Tuning the mean nearest-neighbour distance of SrZr2PbO6 (P4/mmm) by pressure

We searched for the pressure that brought the mean nearest-neighbour distance of SrZr2PbO6 (P4/mmm) to 2.218 Å, to within 0.003 Å, using PBE calculations in Quantum ESPRESSO 7.5. Only a fixed set of settings was available for the simulations: 0, 3, 6, 9 and 12 GPa.

Starting at 12 GPa, the calculation returned 2.207 Å.
The value so far was too low. Since pressure usually brings the atoms closer together, the next run used 9 GPa, which gave 2.218 Å.
With that, the target of 2.218 Å was met, and the search stopped.